## Locating a chosen effective hole mass within crystals that contain gallium

To find which of 9 crystals that contain gallium has an effective hole mass of 0.617 mₑ within 0.020 mₑ, I calculated the candidates one by one with LDA in GPAW 26.7.0. The crystal structures had been relaxed with r2SCAN before these calculations. Earlier calculations provide the minimum direct gap for each candidate, as listed in the following table.

```
candidate,structure,minimum direct gap (eV)
Ga2HgSe4,I-4,0.855
Al5GaAs5P,Cm,1.513
AlGaCdTe4,I-4,1.383
Sc2GaInO6,R3,3.207
AlGa5N6,R3,2.411
GaIn3P4,Amm2,0.384
AlGa4As5,R3m,0.478
Al2Ga4As3P3,Pm,1.147
AlGa2As3,Cm,0.627
```

Among crystals that contain gallium, a larger minimum direct gap has mostly gone with a larger effective hole mass in earlier results, and I chose candidates accordingly.

The effective hole mass of Al2Ga4As3P3, the first candidate, is 0.171 mₑ. Because this is too low, I picked Al5GaAs5P next, with a larger minimum direct gap (1.513 eV). The calculation yields 0.215 mₑ. Since the result falls short of the target, the next candidate has a larger minimum direct gap. I took AlGa5N6 (2.411 eV) and obtained 0.480 mₑ. A straight line through the last two results puts the target at a minimum direct gap of about 2.875 eV. Of the remaining candidates, Sc2GaInO6 comes nearest (3.207 eV), and it gives 1.962 mₑ. Based on the results so far and the rule that guided the search, the crystal I was looking for should have a minimum direct gap between 2.411 eV and 3.207 eV. None of the candidates I had not yet tried falls in that range, so I ended the search after four runs. The closest result was that of AlGa5N6, with 0.480 mₑ.